We now seek, among 14 crystals of space group Imm2 that contain antimony, a crystal with a minimum optical phonon frequency of 44 cm⁻¹, allowing 1 cm⁻¹. The minimum optical phonon frequency is obtained with r2SCAN in the unnamed code for one candidate after another. Previous calculations provide the volume per atom for all candidates. They are shown in the table that follows.

| candidate | volume per atom (Å³) |
|---|---|
| GaIn2Sb3 | 32.980 |
| Ga3Sb2As | 26.694 |
| In5Sb3As2 | 32.402 |
| Al2Ga3Sb5 | 29.096 |
| Al2GaSb3 | 29.270 |
| AlGa2SbAs2 | 24.829 |
| TaNbSb2 | 21.196 |
| Ga2InSb3 | 30.839 |
| GaIn4Sb2P3 | 28.078 |
| AlGa2SbP2 | 23.025 |
| In3Sb2P | 31.750 |
| AlGaInSb3 | 31.078 |
| Ga3Sb2P | 25.672 |
| Ga5Sb3As2 | 26.293 |

The choice is guided by what earlier results show for crystals of space group Imm2 that contain antimony: a larger volume per atom usually comes with a lower minimum optical phonon frequency.

For Ga2InSb3, the first candidate, the calculation gives a minimum optical phonon frequency of 48 cm⁻¹. Since the value is too high, the next candidate is In3Sb2P, with a larger volume per atom of 31.750 Å³. Its result is 43 cm⁻¹. This crystal is therefore the one we were looking for.